The question is at which share of Ca replaced by Cd the mean nearest-neighbour distance of CaF2 (fluorite) reaches 2.3570 Å, within 0.0010 Å. We answer it with HSE06 calculations in VASP. The runs can only be carried out at the following settings: 0, 25, 50, 75 and 100 %.

The starting point is 0 %, with a result of 2.3718 Å. The first run used a setting at one end of the available range, and its result came out too high. Only settings on one side are left to try, so the next run uses 50 %. It gives 2.3618 Å. Drawing a straight line through the last two results, we expect the target near 74 %. The closest setting we can use is 75 %. It gives 2.3568 Å. With this, the target of 2.3570 Å is met within the tolerance, and the search stops.

For reference, all runs are collected in the following table in the order they were carried out.

```
share replaced (%)  mean nearest-neighbour distance (Å)
0                                                2.3718
50                                               2.3618
75                                               2.3568
```